We want to find the biaxial strain in the (001) plane at which ScGe2SbTe2 (P4mm) has an in-plane stress of 0.3 GPa, with a tolerance of 0.1 GPa. To do this, we run PET-MAD-S 1.6 calculations in UPET at several settings. The available settings are -1, -0.5, +0.5 and +1 %. Any answer therefore has to be one of these values.

The first run, at -0.5 %, gives -0.4 GPa.

The result so far is too low. Since more stretching needs more tensile stress, the next setting should lie on the side that corrects this, so we ran +0.5 %, which gave 0.3 GPa.

The value is within the tolerance, which completes the search after two runs.